The aim was to find the pressure at which the lattice parameter b of CoRu3Si4 (Pm) reached 2.946 Å, within 0.002 Å. This was answered with PBE calculations in VASP. Runs were possible only at the following settings: 0, 2, 4 and 6 GPa.

The first run, at 0 GPa, gave 2.959 Å. The value so far was too high. Since pressure usually shortens the lattice parameters, the next run used 4 GPa, which gave 2.932 Å. A straight line through the last two runs reached the target at about 1.9 GPa. The nearest setting available, 2 GPa, gave 2.945 Å. With this the target was reached within the tolerance. The search took three runs in total.